The aim is to find which of 11 crystals of space group I-42d has a minimum optical phonon frequency of 57.8 cm⁻¹, to within 5.0 cm⁻¹. The minimum optical phonon frequency is calculated with PET-OMAD-S in UPET 0.3.1, one candidate at a time. Values of the bulk modulus for all candidates, obtained in earlier calculations, are collected in the table below.

```
candidate  bulk modulus (GPa)
InAgS2                     61
MgSnAs2                    49
Si2BP                     118
TiAlN2                    194
ScInN2                    136
Ga2AsP                     71
MgGeP2                     67
NaPN2                     136
InCuTe2                    48
BeSnP2                     76
GaAlP2                     81
```

Among crystals of space group I-42d, a higher bulk modulus has mostly gone with a higher minimum optical phonon frequency in earlier results, and the choice of candidates is guided by this. The first calculation, for Si2BP, yields 196.4 cm⁻¹. Since the result exceeds the target, InCuTe2 is chosen next for its lower bulk modulus of 48 GPa. Its value is 46.4 cm⁻¹. The last two results, taken on a straight line, point to a bulk modulus of about 53 GPa. Of those still untried, MgSnAs2 (49 GPa) lies closest, and it gives 56.5 cm⁻¹. This crystal matches the target within the tolerance and is the one sought.